**Control of lattice parameter a in BaSrRu2O6 (Fm-3m) by pressure**

Using VASP 6.6.1 at the PBE level, we search for the pressure at which BaSrRu2O6 (Fm-3m) attains a lattice parameter a of 8.0068 Å, to within 0.0060 Å. The search is restricted to the discrete settings 0, 2, 4 and 8 GPa.

The first calculation, at 4 GPa, gives 7.9440 Å. The present value is too low. Because pressure usually shortens the lattice parameters, the appropriate next setting is 2 GPa, and this yields 7.9738 Å.

A linear estimate based on the last two runs places the target near −0.2 GPa. The closest setting available is 0 GPa, which yields 8.0058 Å. Agreement with 8.0068 Å is thus achieved within the tolerance, concluding the search after three runs.